I searched 13 crystals of space group P-3m1 for a maximum zone-centre phonon frequency without LO shift of 141 cm⁻¹, allowing 20 cm⁻¹ either way, calculating one candidate at a time with SevenNet-l3i5 in SevenNet 0.13.0. For all candidates the mean atomic mass was known beforehand, as listed here.

\begin{tabular}{lr}
\hline
candidate & mean atomic mass (u) \\
\hline
SrCd2Sb2 & 111 \\
SrCd2As2 & 92 \\
Ce2TiO6 & 47 \\
Hf2VC3 & 74 \\
ZnSn2O3 & 58 \\
Ag3Bi2SbO6 & 80 \\
SrCd2P2 & 75 \\
KAgBr2 & 77 \\
ZrWN2 & 76 \\
Mn3Zn2Au & 82 \\
Al2SnC2 & 39 \\
CaMg2Sb2 & 66 \\
BaCa2F6 & 37 \\
\hline
\end{tabular}

Earlier results show that, among crystals of space group P-3m1, a higher mean atomic mass mostly goes with a lower maximum zone-centre phonon frequency without LO shift. This guided which candidate I tried next. First I calculated Al2SnC2 and got 645 cm⁻¹. The result was above the target, so the next run was SrCd2As2, with its higher mean atomic mass of 92 u. It gave 145 cm⁻¹. That matches the target of 141 cm⁻¹ within the tolerance, which makes this crystal the one sought. The search took two runs.